### Searching crystals that contain gallium for a target band gap

Our task is to find, among 12 crystals that contain gallium, a crystal with a band gap of 4.209 eV, within 0.200 eV. Each candidate gets its own PW91 calculation in SIESTA 5.4.2. The geometry comes from another method: we relax each crystal structure with LDA before computing anything else. We already know the mean atomic mass of every candidate, so we list it here:

| candidate | structure | mean atomic mass (u) |
|---|---|---|
| Al2Ga2P3N | I-42m | 37.5 |
| AgGaS2 | I-42d | 60.4 |
| AlGaO3 | R3c | 28.9 |
| Ga7InP8 | P3m1 | 53.2 |
| Al4Ga4P3N5 | I-42m | 34.4 |
| GaAlN2 | P-4m2 | 31.2 |
| ScGa2PO7 | Cm | 29.8 |
| Ga7InN8 | P3m1 | 44.7 |
| Ga7InAs8 | P3m1 | 75.1 |
| Al3Ga3P4N2 | Cm | 36.8 |
| Ga7InSb8 | P3m1 | 98.6 |
| GaGeSbSe4 | I-4m2 | 82.9 |

Among crystals that contain gallium, a higher mean atomic mass mostly goes with a smaller band gap, judging by earlier results. That guides our choice here.

We try Ga7InSb8 first and find 0.000 eV.

Too low. We move to a lower mean atomic mass and take Al2Ga2P3N, whose mean atomic mass is 37.5 u. It gives 0.904 eV.

Since we're below the target, we try AlGaO3, with its lower mean atomic mass of 28.9 u. It gives 4.200 eV.

This crystal fits 4.209 eV, and the search ends here after three runs.